We sought which of 12 crystals that contain phosphorus has a longitudinal speed of sound of 5.840 km/s, within 0.100 km/s, calculating the longitudinal speed of sound one candidate at a time with GFN1-xTB in tblite. The mean nearest-neighbour distance of each candidate is known from earlier calculations and is listed in the following table.

```
candidate           mean nearest-neighbour distance (Å)
In4As3P (P3m1)                                     2.61
Al2Ga4As3P3 (C2)                                   2.42
Ga4SbAsP2 (I-42m)                                  2.48
B4SbAsP2 (Cm)                                      2.01
Al3Ga2InP6 (P31m)                                  2.42
B7As2P3N2 (Imm2)                                   1.87
Al2AsP (P2_13)                                     2.37
Al6Ga2As7P (Cm)                                    2.41
B5SbAs2P2 (R3m)                                    2.02
Al5GaAs3P3 (P3m1)                                  2.40
AlGaIn3P5 (C222_1)                                 2.49
AlGaInP3 (Imm2)                                    2.44
```

In earlier results for crystals that contain phosphorus, crystals with a larger mean nearest-neighbour distance mostly had a lower longitudinal speed of sound, which guides the selection here.

The first candidate is Al6Ga2As7P, with a calculated longitudinal speed of sound of 5.099 km/s.

Since the result falls short of the target, we moved to a smaller mean nearest-neighbour distance and calculated Al2AsP (2.37 Å), obtaining 5.805 km/s.

This crystal is therefore the one that was looked for, and the search ends after two runs.